Determination of the number of layers at which In2SeS (P-3m1) attains a given minimum direct gap

The question to be answered is at which number of layers the minimum direct gap of In2SeS (P-3m1) reaches 2.3 eV, within 0.1 eV. It is answered by calculations with GLLB-SC in GPAW 26.7.0. All structures used here had been relaxed beforehand, with PBE+D3(BJ). The settings at which a calculation may be performed are restricted to 1, 2, 3 and 4 layers.

The first run, at 4 layers, gives 1.7 eV.

The first run was made at the extreme setting, and the value obtained is too low. Only settings on one side remain, so 2 layers is taken next. It gives 2.3 eV.

The target of 2.3 eV is thus met within the tolerance, and the search is complete after two runs.